Among 14 crystals of four elements, we searched for one with a mean nearest-neighbour distance of 2.536 Å, within 0.040 Å, calculating the mean nearest-neighbour distance with PBEsol in VASP 6.6.1 for one candidate at a time. The mean atomic mass, already known for every candidate, is listed in the following table.

| candidate | mean atomic mass (u) |
|---|---|
| SiGe5Sn3C9 (P31m) | 48 |
| AlInAsN (Pmm2) | 58 |
| ZrVPd2Si4 (Pmmm) | 58 |
| LiMgPO4 (Pnma) | 18 |
| MgH4Cl2O2 (C2/m) | 15 |
| GaIn3As2N2 (Pmm2) | 74 |
| CoNiAs2O6 (P4mm) | 36 |
| CoNiSiS4 (Cm) | 39 |
| In3CuAs2Se2 (P-4m2) | 89 |
| BaCaSn2O6 (Imm2) | 51 |
| In4SbAs2P (Pmm2) | 95 |
| InCuAgPt (Pmmm) | 120 |
| Si6GeSn4C (Pc) | 61 |
| SrLaCuO4 (Cmmm) | 51 |

Earlier results for crystals of four elements showed that those with a higher mean atomic mass mostly had a larger mean nearest-neighbour distance. This trend guided the choice of candidates.

The search started with In4SbAs2P and obtained 2.617 Å. This result was too high, so a crystal with a lower mean atomic mass was taken next: In3CuAs2Se2, with 89 u, gave 2.544 Å. This crystal was therefore identified as the one sought, and the search ended after two runs.